Finding the strain along [0001] under uniaxial stress that gives ZrNbC2 (R-3m) a chosen mean nearest-neighbour distance

The aim here is to find the strain along [0001] under uniaxial stress at which the mean nearest-neighbour distance of ZrNbC2 (R-3m) comes to 2.2791 Å, within 0.0005 Å. Each step is a PET-MAD-S 1.6 calculation run in UPET 0.3.1. Calculations are available only at -1.5, -0.75, 0, +0.75 and +1.5 %, so the answer has to be one of these settings.

The search opens with a run at 0 %, which gives 2.2765 Å. At present the result is too low. We know that stretching a crystal usually moves its atoms apart, and this points towards +1.5 %. That setting gives 2.2817 Å. Drawing a straight line through the last two results, we expect the target near +0.75 %. We therefore run at +0.75 %, the closest available setting, and obtain 2.2790 Å. The result is therefore acceptable and no further runs are needed.

The following table summarises each run in turn, from first to last.

```
strain (%)  mean nearest-neighbour distance (Å)
0                                        2.2765
1.5                                      2.2817
0.75                                     2.2790
```